# Screening films that contain niobium by density of states near the Fermi level

Target: a density of states near the Fermi level of 0.615 states/eV per atom, tolerance 0.020 states/eV per atom, among 12 films that contain niobium. The calculations use PBE in the unnamed code and treat one candidate at a time. Earlier calculations supply the mean nearest-neighbour distances listed here for all candidates.

```
candidate	crystal structure	film	mean nearest-neighbour distance (Å)
ZrHf2NbSi4(010)	–	11 Å, Nb at the surface	2.559
HfNbW2C3(11-20)	R3m	6.3 Å	2.075
TiTa2NbC4(11-20)	R3m	4.7 Å	2.153
NbN(11-20)	WC type	4.4 Å	2.118
TaNbAsP(100)	Imm2	6.7 Å	2.494
NbMo2CN2(11-20)	P3m1	8.8 Å	2.106
Hf3NbC4(11-20)	R-3m	6.5 Å	2.137
TiNb3N4(11-20)	P-6m2	5.9 Å	2.080
Nb2W3(010)	Fmmm	6.8 Å	2.749
ScNbSi2(010)	Pmc2_1	5.2 Å	2.533
Zr3HfNb2C3N3(10-10)	P31m	4.8 Å	2.080
NbMnGe4(100)	C2/m	4.2 Å	2.647
```

For films that contain niobium, earlier results link a larger mean nearest-neighbour distance to a higher density of states near the Fermi level in most cases. The search uses this to pick candidates. The search begins with NbN(11-20), whose density of states near the Fermi level is 0.905 states/eV per atom. The value is too high. Next comes HfNbW2C3(11-20), with a smaller mean nearest-neighbour distance of 2.075 Å, and it gives 0.536 states/eV per atom. The result falls short of the target. We move to a larger mean nearest-neighbour distance and pick TiNb3N4(11-20) (2.080 Å), which gives 0.611 states/eV per atom. This crystal is the one the search looks for, and the search ends after three runs.